Which biaxial strain in the (0001) plane gives BN (P-6m2) a maximum zone-centre phonon frequency without LO shift of 1241.92 cm⁻¹, to within 8.00 cm⁻¹? This is determined by calculations with rev-vdW-DF2 in VASP. Runs are possible at 0, +1, +2 and +3 % only.

The search begins at 0 %, which gives 1344.56 cm⁻¹.

The value from the first run, taken at a range limit, exceeds the target. The search continues on the one open side with +2 %, which gives 1238.04 cm⁻¹.

That meets the target of 1241.92 cm⁻¹. Search complete.

Between the runs, an interpolation puts exactly 1241.92 cm⁻¹ at about +1.93 %.